At which strain along [11-20] under uniaxial stress does the density of TaB2 (P6/mmm) reach 12.374 g/cm³, to within 0.010 g/cm³? Calculations with r2SCAN in the unnamed plane-wave code are used to find out. The choice of settings is limited to -3.6, -2.4, -1.2 and 0 %, and no further values can be calculated.

A first calculation at 0 % yields 12.309 g/cm³. So far the result is too low. Given that stretching a crystal usually lowers its density, the setting on the side indicated is -2.4 %, and it yields 12.451 g/cm³.

A straight line through the last two runs reaches the target at about -1.1 %. The nearest available setting is -1.2 %, which gives 12.379 g/cm³. That is close enough to the target to count, and the search ends here.